# Transverse strain of Mg4ZnPd (C2/m) as a function of strain along [010] under uniaxial stress

We search for the strain along [010] under uniaxial stress that brings the transverse strain of Mg4ZnPd (C2/m) to 0.17 %. The tolerance is 0.03 %. All runs use PBE in VASP 6.6.1. The settings available for runs are -1, -0.5, +0.5 and +1 %, and no others.

A run at +1 % comes first. It gives −0.33 %. The current value is too low. The next setting follows from physics, because a crystal that is stretched in one direction usually shrinks across it. We choose +0.5 %. It yields −0.16 %. A straight line through the two latest points suggests −0.47 %. Running at −0.5 %, as close as the settings allow, gives 0.18 %. This falls within the tolerance of the target value, 0.17 %. The search ends after three runs.